The aim was to find the biaxial strain in the (0001) plane at which the volume per atom of Nb2WMoS8 (P3m1) reached 18.7 Å³, within 0.1 Å³. Calculations with r2SCAN+D3(BJ) in VASP were used to answer this. The set of settings at which runs could be made was restricted to 0, +1, +2 and +3 %.

At +2 %, the first run gave 19.3 Å³. The current value was too high, and stretching a crystal usually gives it more volume. Accordingly, +1 % was chosen as the next setting. Its run gave 19.0 Å³. The last two runs, joined by a straight line, pointed to about 0.0 %. At 0 %, the closest available setting, the result was 18.6 Å³. This met the tolerance, and no further runs were needed. In total, three runs were made.